The question here was which of the 8 films that contain zinc reaches an electron affinity of 3.95 eV to within 0.06 eV. I used PBEsol in GPAW and calculated the candidates one after the other. Before these calculations, I had relaxed the crystal structures with LDA. The table below lists the band gap of each candidate, taken from earlier calculations.

| candidate | crystal structure | film | band gap (eV) |
|---|---|---|---|
| ZnHg2Te2Se(010) | – | 13 Å, Se at the surface | 0.50 |
| ZnHg2Te3(010) | – | 13 Å, Te at the surface | 0.72 |
| Mg2ZnO3(10-10) | P-3m1 | 5.1 Å | 1.94 |
| ZnCdO2(11-20) | R3m | 10.0 Å | 0.69 |
| ZnHg2Te2S(010) | – | 13 Å, S at the surface | 0.31 |
| Li3Zn2SbO6(010) | C2/m | 13.4 Å | 2.50 |
| ZnCd2Te2Se(010) | Imm2 | 6.5 Å | 1.16 |
| LiZnSb(11-20) | P6_3mc | 8.7 Å | 0.64 |

For films that contain zinc, earlier results suggest that the electron affinity is mostly smaller when the band gap is larger. I used this rule to pick candidates. I started with ZnHg2Te3(010), which gave 4.11 eV. This was too high, so I chose a crystal with a larger band gap next: Mg2ZnO3(10-10), whose band gap is 1.94 eV. It gave 3.92 eV. This crystal is the one I was looking for, so the search ended there.